The aim is to find the thickness of a film with (11-20) faces at which GaAlN2 (R3m) has a mean nearest-neighbour distance of 1.869 Å (tolerance 0.001 Å). Calculations were run with PBE in VASP 6.6.1. The available settings are limited to 4.7, 6.3, 7.9 and 9.5 Å.

Run 1 is at 4.7 Å and gives 1.846 Å. An undershoot at the very first run, which used the outermost setting, leaves a single direction open. Moving one step in that direction, to 6.3 Å, gives 1.854 Å. That moved towards the target without reaching it. Going further, to 7.9 Å, yields 1.870 Å. As this is close enough to the target of 1.869 Å, no further runs were needed.